At which pressure does the lattice parameter c of AlMoN2 (P-3m1) hit 5.3116 Å, within 0.0010 Å? We find out by running PET-MAD-S 1.6 calculations in UPET 0.3.1. The settings available for runs are 0, 1.5, 3 and 6 GPa, and only those.

The first run, at 0 GPa, gives 5.3185 Å. So far the result is too high. We know that pressure usually shortens the lattice parameters, so that points to 1.5 GPa as the next setting. It gives 5.3119 Å. That result is within the tolerance, which wraps up the search after two runs.